The task is to find, among 11 crystals of space group I-4m2, a crystal whose effective electron mass is 1.902 mₑ to within 0.070 mₑ. Each candidate is calculated separately using VASP 6.6.1 with LAK. Here are the known values of the minimum direct gap for the candidates, taken from earlier calculations.

| candidate | minimum direct gap (eV) |
|---|---|
| Mg5SeS4 | 4.10 |
| Hf2TiSiO8 | 4.18 |
| Ga5As4P | 1.27 |
| Si5Sn | 0.80 |
| ScNbSi2O8 | 3.43 |
| YTaGe2O8 | 4.43 |
| In5As4P | 0.44 |
| HfSi2GeO8 | 2.26 |
| Ga2In3P5 | 1.61 |
| Al2In3P5 | 2.05 |
| In3As2P | 0.57 |

Earlier results for crystals of space group I-4m2 indicate that the effective electron mass tends to be larger when the minimum direct gap is larger, so I chose candidates with this in mind.

I started with Ga2In3P5. Its effective electron mass comes out as 0.116 mₑ.

The value is below the target. I therefore chose YTaGe2O8, with its larger minimum direct gap of 4.43 eV, and got 1.874 mₑ.

This crystal meets the target of 1.902 mₑ, and I stopped the search here.